Target: a minimum optical phonon frequency of 34 cm⁻¹, within 4 cm⁻¹, among 11 crystals of space group R3m. Candidates are computed one by one using PET-OMat-S in UPET.

Each candidate's bulk modulus, from earlier calculations:

```
candidate   bulk modulus (GPa)
MgCd3SeS3                50.73
HfTiN2                  189.35
MgZn3CdSe5               49.83
CaHfPN                  112.41
Ga4InSb4P                44.77
GePbTeS                  30.01
Zr3HfC3N                224.16
Nb3V3Mn2                193.31
GdYPt2Sn2                87.35
ZnBe3Se3S                72.44
Ta4Nb3C7                301.85
```

Earlier results show that, for crystals of space group R3m, the minimum optical phonon frequency is mostly higher when the bulk modulus is higher. This guides which candidate comes next. Starting with Ga4InSb4P, the minimum optical phonon frequency comes out as 29 cm⁻¹. Since the value is too low, we pick MgZn3CdSe5 with its higher bulk modulus (49.83 GPa) and obtain 30 cm⁻¹. That is within tolerance. This crystal is the one looked for, and the search ends.